### Biaxial strain in the (001) plane as a control on the band gap of Al2AsPO8 (I-4)

This section traces a search for the biaxial strain in the (001) plane at which the band gap of Al2AsPO8 (I-4) equals 4.687 eV, within 0.005 eV, based on PBE calculations performed in CP2K. The crystal structures entering these calculations had been relaxed with PBEsol in a prior step. It should be kept in mind that the calculations were restricted to -1.2, 0, +1.2 and +2.4 %.

The search opens with a run at +1.2 %, which gives 4.724 eV. As the result is too high and the direction of change is not yet known, a second calculation at +2.4 % follows, giving 4.685 eV. The run at +2.4 % gives 4.685 eV, which meets the target of 4.687 eV. In total, two runs were needed. Interpolated between the runs, the setting for exactly 4.687 eV is about +2.34 %.